Searching over the strain along [11-20] under uniaxial stress for a chosen minimum direct gap of MgTe (wurtzite)

At what strain along [11-20] under uniaxial stress does MgTe (wurtzite) get a minimum direct gap of 3.39 eV, within 0.01 eV? Calculations with HLE16 in VASP answer that. All calculations start from structures already relaxed with r2SCAN. The available runs are at -3, -2, -1 and 0 %, and computing at any other setting was not possible.

First try: 0 %, which gives 3.41 eV. With the first run at the end of the range already too high, the search could only move one way. Running -2 % gave 3.36 eV. Based on a straight line through the previous two runs, about -0.8 % should do it. Running at -1 %, the nearest option, gives 3.39 eV. That matches 3.39 eV within tolerance, so the search is done.

For reference, this table lists every run from the steps above, in order.

| strain (%) | minimum direct gap (eV) |
|---|---|
| 0 | 3.41 |
| -2 | 3.36 |
| -1 | 3.39 |